The task is to find the pressure at which the volume per atom of ZrHfS4 (P-3m1) reaches 20.13 Å³, within 0.08 Å³, using LDA calculations in ABINIT. Runs are possible at 0, 1, 2 and 4 GPa only, so the answer has to be one of these settings.

Starting at 0 GPa, the calculation gives 20.88 Å³.

It is known that pressure lowers the volume per atom. With the current value too high, this points to 2 GPa, and the result there is 19.94 Å³.

Between 0 GPa and 2 GPa the value crosses the target. The next run, at 1 GPa, gives 20.35 Å³.

None of the settings meets the tolerance. The results for 1 GPa and 2 GPa, which are neighbours, lie on either side of 20.13 Å³. Closest is 2 GPa with 19.94 Å³, and linear interpolation between the two places the target near 1.5 GPa.

All runs described above are listed below in the order in which they were made.

```
pressure (GPa)  volume per atom (Å³)
0                              20.88
2                              19.94
1                              20.35
```